Let's find which of 12 crystals that contain palladium reaches a maximum atomic spin moment of 3.97 μB, within 0.07 μB. The maximum atomic spin moment of each candidate comes from PBE in VASP, one at a time. So before starting, here is the mean nearest-neighbour distance of each candidate, as found in earlier calculations.

\begin{tabular}{lrr}
\hline
candidate & structure & mean nearest-neighbour distance (Å) \\
\hline
Fe2PdPt & I4/mmm & 2.6844 \\
Fe2Pd3Pt2 & I4/mmm & 2.6694 \\
MnFePd9Pt & P3m1 & 2.7328 \\
FeCoPd2 & Cmmm & 2.6755 \\
Fe5Co4Pd & P4/mmm & 2.4765 \\
FeNi9PdPt & P4mm & 2.5207 \\
Ni2PdPt & I4/mmm & 2.6349 \\
TiCo2Pd & P4mm & 2.5310 \\
Fe3Pd2 & I4/mmm & 2.5275 \\
MnPd2Ru & Pmmm & 2.7079 \\
FeCoNi2PdPt3 & Pmm2 & 2.6185 \\
Co2PdPt & I4/mmm & 2.6576 \\
\hline
\end{tabular}

So for crystals that contain palladium, the earlier results suggest a rule: when the mean nearest-neighbour distance is larger, the maximum atomic spin moment is mostly larger too. We use that to pick candidates.

The first candidate is FeCoPd2, which gives 3.03 μB. We're under the target, so the next candidate should have a larger mean nearest-neighbour distance. MnFePd9Pt has 2.7328 Å, and it comes out at 3.98 μB. This result falls within the tolerance, which makes this crystal the one being looked for.